We want to find the biaxial strain in the (001) plane at which ZrTiO4 (Pmn2_1) has a band gap of 3.127 eV, to within 0.020 eV, using PBE in CP2K. Only the settings -2, -1, 0, +1 and +2 % are available for runs, so the search is limited to these.

The search begins at 0 %, where the value is 3.214 eV. This is too high, and a single run does not tell us which way to go, so a second run is made at +2 %. It gives 3.123 eV. This lies within the tolerance of the target, so the search ends here, after two runs. By interpolation between the runs, exactly 3.127 eV corresponds to about +1.91 %.